## Candidate selection for a required density of states near the Fermi level among crystals of space group Immm

The task is to find which of 11 crystals of space group Immm has a density of states near the Fermi level of 1.57 states/eV per atom, to within 0.05 states/eV per atom. The density of states near the Fermi level is calculated for one candidate at a time with PBEsol in Quantum ESPRESSO.

Previous calculations provide the mean nearest-neighbour distance for each candidate, as follows.

```
candidate	mean nearest-neighbour distance (Å)
Zr2Ti2CrN5	2.1325
Cr3P4	2.3184
Ni2Pt	2.5361
Ba3Al2In2	3.0850
CuPb2O3	2.1451
AlRu3	2.5043
PdPt2	2.7514
Ti3CN2	2.1105
Zr2HfN3	2.2496
Hg2PbTeSe2	2.8375
NiPt2Si6	2.3762
```

The selection draws on earlier results for crystals of space group Immm, in which a larger mean nearest-neighbour distance has mostly been accompanied by a higher density of states near the Fermi level.

Starting with Zr2Ti2CrN5, the density of states near the Fermi level comes out at 0.39 states/eV per atom.

Next comes PdPt2, chosen for its larger mean nearest-neighbour distance of 2.7514 Å because the last result was too low, and it yields 1.83 states/eV per atom.

From the last two results, a linear estimate puts the target at a mean nearest-neighbour distance of roughly 2.6397 Å. Among those left, Ni2Pt is nearest with 2.5361 Å. It yielded 1.44 states/eV per atom.

Search closed after three runs. On the results to date and the rule used to guide the search, the required crystal should have a mean nearest-neighbour distance between 2.5361 Å and 2.7514 Å. None of the candidates not yet tried falls within that range. The nearest result was that of Ni2Pt, at 1.44 states/eV per atom.